The aim of this series of runs is to find the biaxial strain in the (001) plane at which the strain normal to the plane of AlInSbP (Pmm2) reaches −2.294 %, within 0.200 %. Each run is a revPBE+D3(BJ) calculation in VASP. Runs can be carried out at -2, -1, +1 and +2 % and at no other settings.

Starting at −2 %, the value obtained is 2.212 %. The result up to here was too high. Given that a crystal that is stretched in a plane usually gets thinner across it, the appropriate next setting was −1 %, and it gave 1.120 %. A straight line through the last two runs reaches the target at about +2.1 %. The nearest available setting is +2 %, and the run there gives −2.307 %. As this lies within the tolerance of the target, the search ended at this point.